The task here is to find the biaxial strain in the (0001) plane that brings the strain normal to the plane of Ba2TaBiO6 (R-3) to 0.87 %, with a tolerance of 0.20 %. The answer comes from calculations with SevenNet-0+D3(BJ) using SevenNet. Calculations are available only at the following settings: -1.6, -0.8, +0.8 and +1.6 %.

The first run, at +0.8 %, gives −0.86 %. The value so far is too low. Since a crystal that is stretched in a plane usually gets thinner across it, the next setting should lie on the side this indicates, so we try −0.8 %. It gives 0.93 %. The result lies within the tolerance, so no further runs are needed. Interpolated between the runs, the value would equal 0.87 % at about −0.746 %.